Al3AsP2 (P3m1): vary strain along [0001] under uniaxial stress until the uniaxial stress is −0.746 GPa (tolerance 0.100 GPa). Calculated with PBE using the unnamed code. Runs are available only at -1, -0.5, +0.5 and +1 %.

Initial setting −1 %, result −1.446 GPa. The result is too low, and more stretching needs more tensile stress. That points to −0.5 %, which was run next and gives −0.715 GPa. That meets the tolerance. No further runs needed.